Which of 14 crystals that contain aluminium has an effective electron mass of 0.36 mₑ, within 0.01 mₑ? We calculated the effective electron mass with LDA in PySCF 2.15.1, one candidate at a time. These calculations were performed on structures relaxed earlier with PBEsol. Earlier calculations provide the band gap for all candidates, as summarised below.

| candidate | structure | band gap (eV) |
|---|---|---|
| AlBN2 | P-4m2 | 2.992 |
| Al2GaInN4 | P-42m | 1.979 |
| Al3GaSb2As2 | P-4m2 | 0.718 |
| AlGa2N3 | P6_3mc | 2.511 |
| Sc2AlGaN4 | P3m1 | 2.719 |
| YAlN2 | P-4m2 | 0.823 |
| AlP | zinc blende | 1.506 |
| Al2AsP | R3m | 1.368 |
| GaAlN2 | P-4m2 | 2.875 |
| Al2GaBN4 | Pm | 3.747 |
| Ba2AlSbO6 | Fm-3m | 1.231 |
| AlBP2 | P3m1 | 0.315 |
| Al2InSb3 | P3m1 | 0.492 |
| Al4Sb3As | P-4m2 | 0.945 |

The choice of candidates was guided by earlier results for crystals that contain aluminium, in which a larger band gap mostly goes with a larger effective electron mass. The calculation for Al2InSb3, taken first, gives 0.15 mₑ. To raise the result, we selected a crystal with a larger band gap: GaAlN2, at 2.875 eV. Its calculation yields 0.26 mₑ. As the result falls short of the target, we turned to a crystal with a larger band gap, namely Al2GaBN4 (3.747 eV), which yields 0.36 mₑ. As this value matches the target within the tolerance, the search ends with this crystal, after three runs in total.